The question was which of 8 crystals that contain tin has a band gap of 1.1 eV, within 0.1 eV. The band gap had to be calculated with HSE06@PBE in GPAW 26.7.0 for one candidate at a time. All structures had first been relaxed with PBE, and the calculations were made on those.

Below is the mean atomic mass of every candidate, which did not need to be calculated:

| candidate | mean atomic mass (u) |
|---|---|
| Ba2SnPbO6 (C2/m) | 70 |
| GeSn5O6 (Cm) | 64 |
| Si2GeSn3O12 (P2) | 38 |
| MgSnPb3Te2Se3 (Cm) | 126 |
| SrZr2SnO6 (P4/mmm) | 48 |
| Zr3Sn3N8 (R3) | 53 |
| Cs2Sn2Br3Cl3 (P4mm) | 85 |
| GeSn2N4 (I-42d) | 52 |

To choose the next candidate, I relied on earlier results for crystals that contain tin: those with a higher mean atomic mass mostly show a smaller band gap.

The first calculation, for MgSnPb3Te2Se3, gave 0.8 eV.

As the value was too low, I moved to Ba2SnPbO6, whose mean atomic mass of 70 u is lower. It gave 0.9 eV.

Since this falls short of the target, I turned to a crystal with a lower mean atomic mass, namely Zr3Sn3N8 (53 u), and obtained 2.0 eV.

On a straight line through the two latest results, the target corresponds to a mean atomic mass of about 67 u. Among the remaining crystals, GeSn5O6 is closest at 64 u. It gave 1.1 eV.

That result identifies the crystal I was looking for, and no further candidates were examined.